The goal was to identify which of 9 crystals that contain aluminium has a formation energy of −2.61 eV/atom to within 0.02 eV/atom. For this purpose, the formation energy was calculated with PBEsol in GPAW 26.7.0, one candidate after another. For each candidate, the mean nearest-neighbour distance obtained in earlier calculations is given in the table below.

```
candidate           mean nearest-neighbour distance (Å)
AlCuAg (Imm2)                                    2.5979
Sc2AlBi3 (P-6m2)                                 2.9642
Al2CuIr (P4/mmm)                                 2.5706
LuAl2BiO6 (P4/mmm)                               2.0074
InAlSb2 (I-42d)                                  2.7005
AlGaInAs3 (Cc)                                   2.4832
Ti2NbAl3 (P-3m1)                                 2.6667
Al3Cd5 (Amm2)                                    2.8126
AlIn3As4 (P-43m)                                 2.5346
```

For crystals that contain aluminium, a larger mean nearest-neighbour distance has mostly been found alongside a higher formation energy in earlier results, which informed the order in which candidates were examined. The search started with Ti2NbAl3, whose formation energy comes out as −0.27 eV/atom. This is above the target, so we turned to a crystal with a smaller mean nearest-neighbour distance, namely LuAl2BiO6 (2.0074 Å), which gives −2.60 eV/atom. This crystal is therefore the one sought, and the search ended after two runs.